## Tuning the formation energy of ZrHf3S8 (P2/m) through the share of Hf replaced by Ti

The aim of this part of the work was to locate the share of Hf replaced by Ti for which the formation energy of ZrHf3S8 (P2/m) equals -1.756 eV/atom within a tolerance of 0.010 eV/atom. The calculations were carried out with LDA in SIESTA. Since runs are possible only at 0, 33.3, 66.7 and 100 %, the answer is restricted to these values.

We began at 66.7 %, where the calculation yields -1.689 eV/atom. With the value above the target and only one run available, we probed the dependence with a calculation at 100 %, which gives -1.632 eV/atom.

Drawing a straight line through the last two points suggests that the target is reached at roughly 28 %. At the nearest available setting, 33.3 %, the calculation yields -1.750 eV/atom. The result is thus within the tolerance, and the search concluded after three runs in total.